The question is at which biaxial strain in the (110) plane the minimum direct gap of SrF2 (fluorite) reaches 9.19 eV, within 0.01 eV. I answered it with HSE06@PBE calculations in GPAW. Before these calculations, the structures had been relaxed with a different method, PBEsol. For this one, runs can be done at -2, -1, 0, +1 and +2 % and nowhere in between.

A first calculation at 0 % comes out at 9.17 eV. Too low, but a single run doesn't show the trend. A second run at -1 % gives 9.22 eV. No setting hits the target. The neighbouring settings -1 % and 0 % give results on either side of 9.19 eV, but neither is within the tolerance. The closer one is 0 %, with 9.17 eV. A straight line between the two results reaches 9.19 eV at about -0.4 %.